## Tuning the volume per atom of HfSe2 (Pca2_1) by share of Hf replaced by Ti

At which share of Hf replaced by Ti the volume per atom of HfSe2 (Pca2_1) reaches 21.57 Å³, within 0.10 Å³, is determined below by a series of PBEsol calculations in VASP. The available runs are restricted to the settings 0, 25, 50, 75 and 100 %.

Starting at 75 %, the calculation returns 20.28 Å³. This is below the target, and a single run does not show in which direction to move. A second run is therefore made at 25 %. It gives 21.50 Å³. The value is within the tolerance of the target, so the search stops here, after two runs in total.